Adjusting pressure to reach a chosen density in ZrTaSiC (R3m)

Calculations with PBE in VASP were used to find the pressure that brought the density of ZrTaSiC (R3m) to 8.720 g/cm³, within 0.020 g/cm³. Settings available for the runs: 0, 3, 6 and 9 GPa. Nothing in between could be run.

The series began at 0 GPa, with a result of 8.575 g/cm³.

The value so far was too low. Since pressure raises the density, the next run used 6 GPa, on the side this pointed to, and gave 8.858 g/cm³.

A linear estimate placed the target at about 3.1 GPa. The run was made at 3 GPa instead, as the nearest possible setting, and gave 8.720 g/cm³.

That met the target within the tolerance. The search was closed after three runs.